# Adjusting thickness of a film with (11-20) faces to reach a specified mean nearest-neighbour distance in Si3Ge2C (P3m1)

The aim is to find the thickness of a film with (11-20) faces at which Si3Ge2C (P3m1) has a mean nearest-neighbour distance of 2.117 Å, within 0.001 Å. Each run is a PET-MAD-S 1.6 calculation in UPET 0.3.1. No settings other than 3.6, 5.4, 7.3 and 9.1 Å can be run.

Starting at 5.4 Å gives 2.126 Å. Since one run cannot show the direction, and the value is above the target, the next run is at 3.6 Å. It yields 2.117 Å. The target of 2.117 Å is reached at 3.6 Å, with 2.117 Å, after two runs.